Biaxial strain in the (0001) plane as a control on the volume per atom of GeC (wurtzite)

At which biaxial strain in the (0001) plane does the volume per atom of GeC (wurtzite) come to 11.38 Å³, within 0.02 Å³? Calculations with PBEsol in VASP 6.6.1 are used to answer this. The available settings were limited to -2.25, -1.5, -0.75 and 0 %.

A first run is made at 0 % and gives 11.87 Å³. With the value too high, the choice of the next setting follows from the fact that stretching a crystal usually gives it more volume. It is -0.75 %, with a result of 11.71 Å³.

According to a straight line through the two latest runs, the target should be met near -2.30 %. The nearest setting, -2.25 %, gives 11.39 Å³. With this value inside the tolerance, the search stops after three runs.